Searching crystals that contain nitrogen for a given formation energy

Out of 10 crystals that contain nitrogen, we want the one with a formation energy of -0.74 eV/atom, within 0.05 eV/atom. Candidates are calculated in turn with PET-OMat-S+D3(BJ), using UPET.

For each candidate, the mean nearest-neighbour distance is already known from earlier calculations, as listed here.

```
candidate,structure,mean nearest-neighbour distance (Å)
Y2ScInN4,Cccm,2.3306
YAlIn2N4,Ama2,2.0135
Sc3AlIn2N6,P2/m,2.1971
Mg2ZnSi3N6,Cm,1.7819
LiMgN,P4_2/mmc,2.1406
YSc4N5,C2/m,2.2241
ZnHgNCl,P3m1,2.1405
InBN2,P-4m2,1.7814
SiGeSnN4,Pm,1.8316
GaN,zinc blende,1.9556
```

For crystals that contain nitrogen, earlier results point to a pattern: when the mean nearest-neighbour distance is larger, the formation energy is mostly lower. We choose candidates with that in mind.

1. Starting with Sc3AlIn2N6, we get -1.16 eV/atom.
2. The result falls short, so we pick YAlIn2N4, whose mean nearest-neighbour distance is smaller at 2.0135 Å. We get -0.75 eV/atom.

So this crystal is the one we were looking for.